For CdCl2 (R-3m), we vary the number of layers until the electron affinity matches 3.73 eV to within 0.02 eV, calculated with HSE06@PBE in GPAW. These calculations start from structures relaxed with PBE+D3(BJ). The accessible settings are restricted to 1, 2, 3 and 4 layers.

A first calculation at 3 layers returns 4.01 eV. The value is too high. To learn which way to move, a second run at 2 layers is made, giving 3.93 eV. The result moved toward the target without reaching it. A run further on, at 1 layer, returns 3.72 eV. This lies within the tolerance, and the search ends after three runs.